Target maximum zone-centre phonon frequency without LO shift of GaN (wurtzite) and the corresponding biaxial strain in the (0001) plane

We require the biaxial strain in the (0001) plane that brings the maximum zone-centre phonon frequency without LO shift of GaN (wurtzite) to 669.66 cm⁻¹ (tolerance 1.00 cm⁻¹). Runs were made with the unnamed plane-wave code at the PBE level. Only the settings -1.5, -0.75, 0, +0.75 and +1.5 % are available for calculation.

Starting at 0 %, the value obtained is 656.41 cm⁻¹.

Too low, and the direction is not yet known, so a second point was taken at +0.75 %, giving 650.58 cm⁻¹.

A straight line through the last two runs reaches the target at about -1.70 %. The nearest available setting is -1.5 %, which gives 669.31 cm⁻¹.

That lies within tolerance, and no further runs are needed.

For reference, all runs are tabulated below in chronological order.

| strain (%) | max. phonon at Γ, no LO shift (cm⁻¹) |
|---|---|
| 0 | 656.41 |
| 0.75 | 650.58 |
| -1.5 | 669.31 |